I am searching for the biaxial strain in the (11-20) plane that brings the band gap of GaAlN2 (R-3m) to 2.070 eV, within 0.020 eV. Each run is a PBEsol calculation in FLEUR. For this, I am restricted to runs at -1, 0, +1 and +2 %.

First setting tried: 0 %. Result: 2.296 eV. The value is above the target. To find out which way to move, I ran +1 %, which gives 2.079 eV. That matches 2.070 eV within tolerance. Done.